Target: a band gap of 1.9 eV, within 0.1 eV. Candidates: 11 crystals of two elements. Each is calculated in turn with WC in FLEUR. All geometries come from an earlier relaxation with HSE06.

For every candidate the mean atomic mass is known in advance:

<table>
<tr><th>candidate</th><th>structure</th><th>mean atomic mass (u)</th></tr>
<tr><td>GeTe</td><td>R3m</td><td>100</td></tr>
<tr><td>SiC</td><td>P6_3mc</td><td>20</td></tr>
<tr><td>TiO2</td><td>rutile</td><td>27</td></tr>
<tr><td>GeS2</td><td>I-42d</td><td>46</td></tr>
<tr><td>Be2C</td><td>antifluorite</td><td>10</td></tr>
<tr><td>ZrO2</td><td>rutile</td><td>41</td></tr>
<tr><td>SiGe</td><td>P3m1</td><td>50</td></tr>
<tr><td>ZnO</td><td>wurtzite</td><td>41</td></tr>
<tr><td>CdTe</td><td>wurtzite</td><td>120</td></tr>
<tr><td>SnO2</td><td>rutile</td><td>50</td></tr>
<tr><td>RuSi</td><td>P2_13</td><td>65</td></tr>
</table>

The choice is guided by earlier results for crystals of two elements: where the mean atomic mass is higher, the band gap is mostly smaller.

The first candidate is SiGe, with a band gap of 0.4 eV. Too low. Next comes SiC, with a lower mean atomic mass of 20 u. Result: 2.2 eV. A linear estimate from the last two results gives a mean atomic mass of about 25 u. The closest remaining candidate is TiO2, with 27 u. It gives 1.9 eV. A match. Search finished after three runs.